# Density of Ga4SbAs3 (Cm) as a function of strain along [001] under uniaxial stress

Calculations with HSE06 in the unnamed plane-wave code were run to find the strain along [001] under uniaxial stress that brings the density of Ga4SbAs3 (Cm) to 5.271 g/cm³, within 0.007 g/cm³. For this search, the permitted settings are -1.5, 0, +1.5 and +3 % and no others.

The first run, at 0 %, gives 5.321 g/cm³.

Because stretching a crystal usually lowers its density, a value that is too high calls for a move toward +1.5 %. The run there gives 5.275 g/cm³.

Since the result falls within the tolerance of the target, the search ends.